For TiSi (Pnma), the share of Ti replaced by V is sought at which the lattice parameter c comes to 4.923 Å, with a tolerance of 0.003 Å. Each run uses SevenNet-0 as implemented in SevenNet 0.13.0. The available runs are restricted to the settings 0, 6.25, 12.5 and 25 %.

The first run, at 0 %, gives 4.990 Å.

Because the initial run was made at the extreme setting and its value was too high, the search could continue in one direction only. At 12.5 % the value is 4.954 Å.

The last two results, joined by a straight line, reach the target at roughly 23.3 %. At 25 %, the nearest available setting, the result is 4.923 Å.

At 25 % the result is 4.923 Å, which meets the target of 4.923 Å. The search took three runs.